# Searching among crystals that contain aluminium for a crystal with a chosen elastic constant C13

This search looks among 10 crystals that contain aluminium for an elastic constant C13 of 53 GPa within 4 GPa. Each candidate is calculated in turn with SevenNet-l3i5 in SevenNet.

From earlier calculations, formation energy is already known for each candidate:

```
candidate    structure  formation energy (eV/atom)
ZnAlCu12Bi2      P-6m2                      0.0950
LaZn2Al2         P-3m1                     -0.1841
Al2BSb2As         P3m1                      0.1603
Ta3Nb3AlPt          R3                     -0.2621
AlAgTe2           R-3m                     -0.2093
TiAl5CoW        P4/mmm                     -0.2356
Y2Sc2AlN5          R3m                     -1.5897
LaLuAl2O6        P-3m1                     -3.1808
Hf4AlGeC2        P-6m2                     -0.8109
Ta2Al3Rh      P6_3/mmc                     -0.5894
```

Guiding the choice is a rule from earlier results for crystals that contain aluminium: as formation energy rises, elastic constant C13 mostly falls.

The search begins with Ta2Al3Rh, which gives 119 GPa. Since the result is above the target, Al2BSb2As is chosen next for its higher formation energy of 0.1603 eV/atom. Its result is 50 GPa. This crystal is the one that was looked for, and the search ends here.